### Finding the biaxial strain in the (0001) plane that gives LiSbTe2 (R-3m) the wanted volume per atom

Let's find which biaxial strain in the (0001) plane brings the volume per atom of LiSbTe2 (R-3m) to 28.75 Å³, within 0.05 Å³. The calculations use PBE in Quantum ESPRESSO. The set of possible runs is limited to -3, -2, -1 and 0 %.

We start at -2 % and get 28.07 Å³. The value so far is too low. We know that stretching a crystal usually gives it more volume, so the next setting should lie on the side that corrects this. That points to -1 %, which gives 28.42 Å³. A linear estimate from the last two points puts the target near -0.1 %. So we go to 0 %, the closest available setting, and get 28.76 Å³. So the result falls within the tolerance, and the search is finished after three runs.